Which of 12 crystals that contain germanium has a mean nearest-neighbour distance of 2.7470 Å, within 0.0300 Å? The mean nearest-neighbour distance is calculated for one candidate at a time with PET-OMAD-S in UPET 0.3.1.

For all candidates the mean atomic mass is available in advance:

| candidate | structure | mean atomic mass (u) |
|---|---|---|
| SiGe4Sn3 | P-43m | 84 |
| MgGeSe3 | R3c | 67 |
| GeSn | Amm2 | 96 |
| TiPtSiGe | P2_1 | 86 |
| Co2SiGe | P2_1 | 55 |
| ZrHfTi2Si3Ge | Pm | 65 |
| CsLaGe2O6 | P4/mmm | 51 |
| Ge2B13 | R-3m | 19 |
| Sr5Ge3H | I4/mcm | 73 |
| ScTaGe2Pb2 | C2 | 131 |
| SiGe2 | Imm2 | 58 |
| YNbBe2Ge2 | P-3m1 | 58 |

The choice is guided by earlier results for crystals that contain germanium, in which a higher mean atomic mass is mostly accompanied by a larger mean nearest-neighbour distance.

The first candidate is ScTaGe2Pb2, with a mean nearest-neighbour distance of 2.8233 Å. The value lies above the target, so GeSn, whose mean atomic mass of 96 u is lower, is calculated next, giving 2.7506 Å. With 2.7506 Å, GeSn satisfies the target of 2.7470 Å, after two runs.